### Finding the pressure that gives AgInTe2 (I-42d) a chosen change in volume per atom

The aim is a change in volume per atom of −3.059 % for AgInTe2 (I-42d), within 0.100 %, and the setting to vary is the pressure. Each run is a PBEsol calculation in the unnamed code. I can only run the calculation at 0.5, 1, 1.5 and 2 GPa, so I will restrict the search to these settings.

I begin at 2 GPa, which gives −3.964 %.

Since the first run sat at the edge of the range and fell short, I can only move in one direction. I take 1.5 GPa and obtain −3.058 %. This is close enough. The answer is 1.5 GPa, where the value is −3.058 %.